The density of Si (Ia-3) as a function of pressure

We seek the pressure that brings the density of Si (Ia-3) to 2.62 g/cm³. The tolerance is 0.01 g/cm³. Calculations use r2SCAN in VASP 6.6.1. Calculations are available only at 0, 1.5, 3 and 4.5 GPa.

We start at 0 GPa. This gives 2.54 g/cm³. The current result is too low. It is known that pressure raises the density. The search therefore moves to 1.5 GPa, which gives 2.58 g/cm³. Drawing a straight line through the last two results points to about 3.0 GPa. At the nearest setting, 3 GPa, the result is 2.62 g/cm³. The result lies within the tolerance. The search ends after three runs.